**Volume per atom of Y3ZnTlP4 (P-43m) against pressure, aiming for a target value**

For Y3ZnTlP4 (P-43m), at which pressure does the volume per atom come to 28.88 Å³ within 0.10 Å³? This is settled by PBE calculations in GPAW 26.7.0. Runs can only be done at 0, 1, 2 and 3 GPa. Nothing in between is available.

Starting at 0 GPa, the result is 30.22 Å³. Because pressure lowers the volume per atom, and the current value is too high, 2 GPa is the setting to try next. It gives 28.84 Å³. Inside the tolerance, so no further runs are needed. Two runs in all.